**Finding a crystal with a set Debye temperature among crystals that contain cadmium**

The question is which of 12 crystals that contain cadmium reaches a Debye temperature of 332.33 K, within 5.00 K. We answer it by calculating one candidate after the other with r2SCAN in VASP 6.6.1. Earlier calculations have already provided the mean nearest-neighbour distance for all candidates. They are collected in the following table.

| candidate | structure | mean nearest-neighbour distance (Å) |
|---|---|---|
| GaInCdSiAs4 | I-4 | 2.447 |
| Cd2TeSe | I-42d | 2.711 |
| AlCdPS | R3m | 2.367 |
| CdSn3S4 | Pm-3m | 2.856 |
| Cd2SnO4 | Pbam | 2.133 |
| CdPd | P4/mmm | 2.833 |
| MgCd | Pmma | 3.032 |
| MgCd3Se2S2 | R3m | 2.563 |
| CdF2 | fluorite | 2.340 |
| Cd2C | antifluorite | 2.531 |
| GaCdAsSe | R3m | 2.502 |
| In2CdSnP4 | I-42m | 2.537 |

For crystals that contain cadmium, earlier results suggest that mean nearest-neighbour distance and Debye temperature mostly move in opposite directions. A candidate with a larger mean nearest-neighbour distance is therefore likely to have a lower Debye temperature, and we choose accordingly.

The search opens with Cd2TeSe. Its Debye temperature is 171.20 K. The result is below the target. We therefore try Cd2SnO4, with a smaller mean nearest-neighbour distance of 2.133 Å, and obtain 380.53 K. Joining the last two results by a straight line, we expect the target at a mean nearest-neighbour distance near 2.266 Å. The closest remaining candidate is CdF2 (2.340 Å), which gives 334.52 K. That is close enough to the target of 332.33 K, so this crystal is our answer.